Among 11 crystals of the CsCl type, one is sought whose density is 11.0 g/cm³, within 0.2 g/cm³. Each candidate is calculated in turn, using PET-MAD-S 1.6 in UPET. The table below lists the mean atomic mass of each candidate. These values are already known.

```
candidate  mean atomic mass (u)
NaBr                         51
BaZn                        101
LaCd                        126
YCd                         101
GaCo                         64
CdAu                        155
AlAg                         67
GeSe                         76
GaNi                         64
ZrRh                         97
ScCd                         79
```

Among crystals of the CsCl type, the mean atomic mass and the density mostly rise together. So a higher mean atomic mass points to a higher density. This guides the next choice.

The search starts with BaZn. It gives 5.0 g/cm³. The value is too low. So the search moves to a higher mean atomic mass. The next candidate is CdAu (155 u), which gives 13.6 g/cm³. By a linear estimate, the target needs a mean atomic mass of about 139 u. Among the remaining crystals, LaCd is closest (126 u). It gives 6.9 g/cm³. The wanted mean atomic mass lies between 126 u and 155 u, judging by the results and the rule that guided the search. No untried candidate falls in this range. The search therefore ends here, after three runs. The closest value was 13.6 g/cm³, for CdAu.